Problem: determine the pressure that gives Ga2InAs3 (Imm2) a volume per atom of 23.682 Å³ ± 0.040 Å³. Method: GFN1-xTB, as run in tblite. Calculations are available only at the following settings: 0, 0.5, 1, 1.5 and 2 GPa.

The first run, at 0 GPa, gives 24.406 Å³.
The value so far is too high. Since pressure lowers the volume per atom, the next setting is 0.5 GPa, which gives 24.209 Å³.
A straight line through the last two runs reaches the target at about 1.84 GPa. The nearest available setting is 2 GPa, which gives 23.660 Å³.
This is within the tolerance, so the search ends.